### Determination of the biaxial strain in the (001) plane at which MgPb2SeS2 (Immm) attains a specified minimum direct gap

For MgPb2SeS2 (Immm), the biaxial strain in the (001) plane is to be found at which the minimum direct gap equals 1.295 eV within 0.030 eV. Runs are made with revPBE in GPAW. The available settings are restricted to -3.6, -2.4, -1.2 and 0 %.

The first run, at -3.6 %, gives 0.910 eV.

At the outermost setting used in the first run, the value came out too low, which leaves only the settings on one side. Of these, -1.2 % is taken next and gives 1.283 eV. The target of 1.295 eV is thus reached at -1.2 %, with 1.283 eV.